Which thickness of a film with (110) faces gives CdS (zinc blende) an electron affinity of 4.09 eV within 0.01 eV? Runs with PBE+D3 in SIESTA 5.4.2 answer this. Calculations can be run at 6.2, 8.2, 10.3 and 12.4 Å and at no other settings.

Run 1 at 6.2 Å: 3.79 eV.

With the value from the extreme setting too low, the search moves inward to 10.3 Å, which gives 4.09 eV.

The search is complete after two runs, as this result lies within tolerance.